PBE calculations in GPAW are used to find the pressure at which LuTaO4 (P-4m2) has a lattice parameter a of 3.5113 Å, to within 0.0040 Å. Only the settings 0, 5, 10, 15 and 20 GPa are open for runs.

The first run, at 0 GPa, gives 3.5735 Å. So far the result is too high. Because pressure usually shortens the lattice parameters, the search moves to 5 GPa. The result there is 3.5501 Å.

From a linear estimate, the target lies at about 13.3 GPa. Running the nearest setting, 15 GPa: 3.5095 Å. This is within the tolerance, so the search ends.